**Ti2NbAl9 (C2/m): biaxial strain in the (001) plane required for a given density**

Task: find the biaxial strain in the (001) plane that brings the density of Ti2NbAl9 (C2/m) to 3.657 g/cm³ (tolerance 0.008 g/cm³). Method: r2SCAN, program: VASP. The set of settings for which results can be obtained is limited to 0, +1, +2 and +3 %.

The first run, at 0 %, gives 3.813 g/cm³.

The value so far is too high. Since stretching a crystal usually lowers its density, the next run uses +2 %. It gives 3.704 g/cm³.

From the last two runs, a straight line puts the target near +2.9 %. Taking the closest setting, +3 %, gives 3.652 g/cm³.

The result lies within the tolerance, and the search stops here, after three runs.